# CdTe (zinc blende): dependence of the mean nearest-neighbour distance on biaxial strain in the (111) plane

The aim is to find the biaxial strain in the (111) plane at which the mean nearest-neighbour distance of CdTe (zinc blende) equals 2.806 Å to within 0.001 Å. Calculations were performed with PBEsol in SIESTA 5.4.2. The computed settings are restricted to -2, -1, 0, +1 and +2 %.

At +1 %, the first calculation yields 2.822 Å.

It is known that stretching a crystal usually moves its atoms apart. As the value so far is too high, the next run used −1 % and yielded 2.806 Å.

This value lies within the tolerance of the target, and the search stops here.